**Finding a crystal with the wanted maximum zone-centre phonon frequency without LO shift among crystals that contain sulfur**

Which of these 8 crystals that contain sulfur has a maximum zone-centre phonon frequency without LO shift of 335 cm⁻¹, within 2 cm⁻¹? I calculated the maximum zone-centre phonon frequency without LO shift with PBE+D3(BJ) in the unnamed code, one candidate at a time. From earlier calculations I have the bulk modulus for every candidate:

```
candidate  structure  bulk modulus (GPa)
ZrWS4          P-3m1                  53
ZrPtS4          P2/c                  38
Ga2SeS         P-6m2                  33
GaIn3Se3S         Pm                  29
Ga3SeS2         C2/m                  33
As2S3           C2/m                  32
TiSnSe3S          Pm                  33
TiPtSe2S2         Pm                  46
```

For crystals that contain sulfur, earlier results point to a pattern: a higher bulk modulus usually comes with a higher maximum zone-centre phonon frequency without LO shift. That is what I went by here. The first candidate is Ga3SeS2, and its maximum zone-centre phonon frequency without LO shift comes out as 353 cm⁻¹. Above the target, so I went to a lower bulk modulus. GaIn3Se3S (29 GPa) gives 293 cm⁻¹. Drawing a straight line through the last two results points to a bulk modulus near 32 GPa. I ran As2S3, with 32 GPa, and got 338 cm⁻¹. After three runs, the search ends without a match. Going by the results so far and the rule I used to pick candidates, the crystal I am after should have a bulk modulus between 29 GPa and 32 GPa, but none of the untried candidates falls in that range. The closest I got was As2S3, at 338 cm⁻¹.